The question here concerns LaAlO3 (R-3c): what share of Al replaced by Pb brings its gap between filled and empty levels to 0.10 eV, give or take 0.20 eV? Calculations with r2SCAN, carried out in the unnamed plane-wave code, provide the answer. Runs can be made at 0, 7.14, 12.5 and 25 %, but not at values in between or beyond these.

At 7.14 %, the initial run gives a value of 0.60 eV. Because the value exceeds the target and one point alone does not reveal the trend, we add a run at 0 %, which yields 4.38 eV.

That step was in the wrong direction, and a run on the other side, at 25 %, yields 0.09 eV. That is within the tolerance around the target of 0.10 eV, which brings the search to an end.